### Finding the biaxial strain in the (001) plane that gives NaGa2AgTe4 (I-4) a chosen volume per atom

For NaGa2AgTe4 (I-4), we look for the biaxial strain in the (001) plane that gives a volume per atom of 32.63 Å³, to within 0.02 Å³. Each run is an HSE06 calculation in the unnamed code. We can carry out runs at -2.25, -1.5, -0.75 and 0 % and at no other settings.

The first run, at -1.5 %, gives 32.35 Å³. So far the value is too low. Physics gives a clear hint here: stretching a crystal usually gives it more volume. Following that hint, we move to -0.75 % and obtain 32.49 Å³. The last two points, joined by a straight line, reach the target at about 0.00 %. At 0 %, the nearest setting, the result is 32.62 Å³. This is within the tolerance, and the search ends here after three runs.